The aim is to establish, by PET-OMat-S calculations in UPET, the biaxial strain in the (001) plane at which the in-plane stress of AlCu (C2/m) equals 4.53 GPa to within 0.50 GPa. Calculations can only be run at the following settings: -2.4, -1.2, +1.2 and +2.4 %.

Starting at -1.2 %, the value obtained is -2.60 GPa. The result stands too low, and more stretching needs more tensile stress. On that basis +1.2 % is chosen next and gives 2.33 GPa.

On a linear estimate the target lies at roughly +2.3 %, so the next run was at +2.4 %. It gives 4.39 GPa. This meets the target of 4.53 GPa within tolerance. The search is complete after three runs.